Finding the strain along [11-20] under uniaxial stress at which ZnHgTeSe (R3m) reaches a wanted volume per atom

This search targets a volume per atom of 30.08 Å³ (within 0.02 Å³) for ZnHgTeSe (R3m), varying the strain along [11-20] under uniaxial stress. All runs use PBE in the unnamed code. Runs can be performed at -1, 0, +1 and +2 %, but not at any intermediate setting.

A first run at 0 % gives 29.97 Å³. Given that stretching a crystal usually gives it more volume, we step from a result that is too low to +1 %. There we find 30.08 Å³. This lies within the tolerance, which completes the search.